The question is which strain along [111] under uniaxial stress brings the mean nearest-neighbour distance of MnSi (P2_13) to 2.2414 Å within 0.0006 Å. It is answered by runs with LDA in VASP 6.6.1. Runs are possible only at -1.6, -0.8, 0, +0.8 and +1.6 %.

The first run, at +1.6 %, gives 2.2499 Å. So far the value is too high. It is known that stretching a crystal usually moves its atoms apart. This points to +0.8 % as the next setting. The result is 2.2468 Å. Joined by a straight line, the last two runs reach the target at about −0.59 %. So the next run is at −0.8 %, the nearest setting available. It gives 2.2412 Å. This lies within the tolerance. The search ends after three runs.